Which of 12 point defects in crystals that contain silicon has a maximum gap near the Fermi level of 3.300 eV, to within 0.200 eV? We calculate the maximum gap near the Fermi level one candidate at a time with r2SCAN in the unnamed plane-wave code. From earlier calculations, the candidates have the following distances to the site's neighbours.

```
candidate    crystal structure                                                               defect  mean distance to neighbours (Å)
MgSiN2                  Pna2_1                                           Mn-doped, cell of 32 atoms                           2.1149
HfSi5C6                     Pm                                            N-doped, cell of 24 atoms                           1.9518
ZnCu2SiSe4              Pmn2_1                                                               25% Cd                           2.6405
Ca3SiO                    Imma                                           Bi-doped, cell of 40 atoms                           3.4158
CdCuAgSiTe4                I-4                                           Bi-doped, cell of 40 atoms                           2.9518
SiO2                    P6_322                                            F-doped, cell of 36 atoms                           1.8811
TiSiC2                     R3m                                            P-doped, cell of 48 atoms                           2.3282
SrSiO3                    C2/c                                           In-doped, cell of 30 atoms                           2.0185
Si3Ge4                    Imm2                                           In-doped, cell of 28 atoms                           2.5895
Si3Sn                    P-4m2  As-doped, +1.6% biaxial strain in the (001) plane, cell of 32 atoms                           2.5016
Mg2SiO4                  P-3m1                                           In-doped, cell of 42 atoms                           2.0356
Si5Ge3                   P-43m                                           Sb-doped, cell of 64 atoms                           2.5696
```

For point defects in crystals that contain silicon, earlier results suggest that as the distance to the site's neighbours rises, the maximum gap near the Fermi level tends to fall. That helps in choosing which candidate to try. The search begins with In-doped Mg2SiO4. Its calculated maximum gap near the Fermi level is 4.834 eV. Too high, so we pick a larger distance to the site's neighbours. For P-doped TiSiC2, with 2.3282 Å, we get 0.642 eV. A straight line through the last two results puts the target at a distance to the site's neighbours of about 2.1427 Å. Of the crystals left, Mn-doped MgSiN2 comes nearest, at 2.1149 Å, and gives 3.194 eV. This crystal meets the target of 3.300 eV, so the search stops after three runs.